**The volume per atom of GaP (wurtzite) as a function of strain along [11-20] under uniaxial stress: locating a target value**

Using LDA in CP2K 2026.2, we search for the strain along [11-20] under uniaxial stress at which the volume per atom of GaP (wurtzite) equals 19.87 Å³, give or take 0.01 Å³. Calculations are available only at 0, +0.8, +1.6 and +2.4 %, so the answer has to be one of these settings.

Starting at 0 %, we find 19.70 Å³. The value so far is too low. Since stretching a crystal usually gives it more volume, the next setting to try is +1.6 %, which gives 19.88 Å³. This lies within the tolerance, so 19.87 Å³ counts as reached after two runs in total. If we interpolate between the runs, we find that precisely 19.87 Å³ corresponds to about +1.511 %.